Target: a minimum optical phonon frequency of 94.11 cm⁻¹ for V2O5 (P2_1/m), within 2.00 cm⁻¹. The setting to vary is the biaxial strain in the (001) plane. All runs use PET-OMAD-S+D3(BJ) in UPET 0.3.1. Settings are fixed in advance. They are -2.4, -1.2, 0, +1.2 and +2.4 %, and runs are possible at these only.

A first calculation at 0 % gives 98.62 cm⁻¹. Too high so far. To find the direction, the next run is at +2.4 %. The result is 53.97 cm⁻¹. The target lies between the results at 0 % and +2.4 %. The next run is at +1.2 %, between them. It gives 93.54 cm⁻¹. The target is met. The search ends here, after three runs.

The runs above are summarized in the table below. They are listed in the sequence in which they were run.

| strain (%) | min. optical phonon at Γ (cm⁻¹) |
|---|---|
| 0 | 98.62 |
| 2.4 | 53.97 |
| 1.2 | 93.54 |